Screening crystals that contain aluminium for a target maximum zone-centre phonon frequency without LO shift

One of 11 crystals that contain aluminium is wanted with a maximum zone-centre phonon frequency without LO shift of 666.1 cm⁻¹, within 10.0 cm⁻¹. Candidates are calculated one at a time with r2SCAN, using VASP. The table below gathers the volume per atom of each candidate, taken from earlier calculations.

```
candidate	volume per atom (Å³)
Al2Co (antifluorite)	14.700
GaAlSb2 (P-4m2)	29.235
AlIn2Sb3 (P3m1)	33.224
AlIn2Sb3 (I-4m2)	33.200
AlInBi2 (P-4m2)	35.230
ScAlIn2N4 (Cmmm)	11.363
AlWS4 (Cmmm)	19.011
AlN (zinc blende)	10.411
Al2CoCu (P4/mmm)	12.047
AlGaIn2P4 (P-4m2)	22.888
Al3Ga2InSb6 (Pm)	30.204
```

In earlier calculations on crystals that contain aluminium, a larger volume per atom has mostly been accompanied by a lower maximum zone-centre phonon frequency without LO shift, which gives the search a sensible direction.

The calculation begins with Al2CoCu and returns 369.0 cm⁻¹.

The value lies below the target. A smaller volume per atom is needed, and AlN, with 10.411 Å³, gives 670.5 cm⁻¹.

This result is close enough to the target of 666.1 cm⁻¹, which makes this crystal the one sought.